## Target mean nearest-neighbour distance for NaLiNb2O6 (R3): scan of pressure

Sought: the pressure at which NaLiNb2O6 (R3) has a mean nearest-neighbour distance of 1.9307 Å, within 0.0010 Å. Calculations with PBE in VASP 6.6.1. Calculations can be run at 0, 3, 6 and 12 GPa and at no other settings.

At 6 GPa the value is 1.9465 Å.

The value so far is too high. Since pressure usually brings the atoms closer together, the next setting is 12 GPa, which gives 1.9305 Å. That matches 1.9307 Å within tolerance, and the search stops here, after two runs.